Finding the share of C replaced by Ge at which SiC (P6_3mc) reaches a target volume per atom

Using PBE in the unnamed code, we searched for the share of C replaced by Ge at which the volume per atom of SiC (P6_3mc) equalled 13.08 Å³ within 0.60 Å³. Only 0, 25, 50, 75 and 100 % were open to calculation, so the answer had to be chosen from among these values.

We began at 100 % and obtained 21.92 Å³.
With the first run at the end of the available range and its result too high, every remaining candidate lay on one side. We took 75 % next and obtained 18.90 Å³.
The linear estimate from the last two runs was about 27 %. The closest setting available was 25 %, and it gave 13.43 Å³.
The search was finished after three runs: at 25 %, the value came to 13.43 Å³.

Each of the runs above appears in the table below, listed in the order of calculation.

```
share replaced (%)  volume per atom (Å³)
100                                21.92
75                                 18.90
25                                 13.43
```